Problem: find the biaxial strain in the (0001) plane for which the calculated volume per atom of ScGaIn2O6 (R3) lies within 0.020 Å³ of 12.291 Å³. Method: PBE, in VASP. Only the following settings are available for runs: -1.2, 0, +1.2 and +2.4 %.

A first calculation at 0 % yields 12.128 Å³. Here stretching a crystal usually gives it more volume. With the value so far too low, that places the next run at +2.4 %, and the result there is 12.456 Å³. Drawing a straight line through the last two results, we expect the target near +1.2 %. We run at +1.2 %, the closest setting available, and obtain 12.293 Å³. The value falls within the tolerance, so no further runs are needed. In all, the search took three runs.